## Target band gap for AlInAs2 (R3m) and the biaxial strain in the (0001) plane that yields it

For AlInAs2 (R3m), the biaxial strain in the (0001) plane is changed until the band gap comes to 1.720 eV, within 0.003 eV. Method: PBE0@PBE. Program: GPAW. Geometries were not relaxed here. They were taken from a relaxation with PBE. Runs are available only at -2.4, -1.2, 0, +1.2 and +2.4 %.

Run 1 at 0 % gives 1.673 eV. This is below the target. To find the direction, a second run is made at -1.2 %. It gives 1.720 eV. This meets the target of 1.720 eV. No further runs.